## Target surface energy in films that contain tin

The target is a surface energy of 0.73 J/m², within 0.05 J/m². The candidates are 12 films that contain tin. They are calculated one after the other with PBE in Quantum ESPRESSO.

For each candidate, the mean nearest-neighbour distance is known from earlier calculations. The table shows these values.

```
candidate	crystal structure	film	mean nearest-neighbour distance (Å)
GeSn4Te4Se(11-20)	R3m	6.6 Å	2.801
InSn(110)	P4/mmm	9.4 Å	3.166
CuAgAu2Sn2(100)	Immm	6.0 Å	2.729
SiGeSn3C3(11-20)	R3m	3.6 Å	1.930
AuPdSn8(010)	C222	17.6 Å	2.826
In2AgSn(110)	P4/mmm	4.7 Å	3.070
SnPb4Te4Se(11-20)	R3m	4.6 Å	2.976
SnO2(100)	Pbcn	7.2 Å	2.032
ZnSn2O5(001)	Cmcm	5.2 Å	1.983
AuPdSn2(11-20)	P-3m1	6.3 Å	2.730
SnPbO2(11-20)	R3m	3.8 Å	2.165
SnGeSiC(11-20)	P3m1	7.5 Å	2.059
```

We rely on a trend seen in films that contain tin. There, the surface energy is mostly lower when the mean nearest-neighbour distance is larger. The trend applies only to films that contain tin. We start with CuAgAu2Sn2(100), which gives 0.66 J/m². Too low. Next comes SnGeSiC(11-20), whose mean nearest-neighbour distance is smaller at 2.059 Å. Its result is 0.77 J/m². This is within the tolerance. The search is complete.